Looking for the share of Si replaced by Ge that gives Si3N4 (P6_3/m) the wanted density

Task: tune the share of Si replaced by Ge until Si3N4 (P6_3/m) has a density of 4.180 g/cm³, within 0.100 g/cm³. All runs are SevenNet-l3i5 in SevenNet. The available settings are limited to 0, 33.3, 50, 83.3 and 100 %, and the answer must be sought among these.

Run 1 at 0 % gives 3.135 g/cm³. First run was at the edge of the available settings, and the value fell short. That leaves only settings on one side to try. Running 33.3 % next: 3.891 g/cm³. A straight line through the last two runs hits the target at about 46 %. The nearest available setting is 50 %, which gives 4.229 g/cm³. That matches 4.180 g/cm³ within the tolerance. Search finished.